Calculations with MACE-MPA-0 in MACE are made for one candidate after another, to find which of 12 crystals that contain zirconium has a formation energy of -1.989 eV/atom within 0.100 eV/atom.

The table below lists the mean nearest-neighbour distance for each candidate, taken from earlier calculations.

```
candidate	structure	mean nearest-neighbour distance (Å)
Zr2PC	P4/mmm	2.51
ZrSnPb2O6	P4/mmm	2.24
Ca2ZrTiO6	I4/m	2.08
YZr3	Cu3Au type	3.28
Sr3Zr2HfO9	P4/mmm	2.25
ZrHfTi2Se8	P422	2.55
ZrGeO4	P2_1/m	1.86
ZrTeO5	Amm2	1.95
ZrNiGe	half-Heusler	2.55
ZrNbSi2	Pmc2_1	2.55
Zr2Hf3N5	R-3m	2.26
ZrN	rock salt	2.30
```

Earlier results for crystals that contain zirconium show that those with a larger mean nearest-neighbour distance mostly have a higher formation energy. This guides the choice of candidates.

1. First, Zr2Hf3N5 is calculated, giving -1.798 eV/atom.
2. This is too high, so a crystal with a smaller mean nearest-neighbour distance is taken next: ZrSnPb2O6, whose mean nearest-neighbour distance is 2.24 Å. It gives -2.023 eV/atom.

This crystal fulfils the requirement. No further candidates are examined.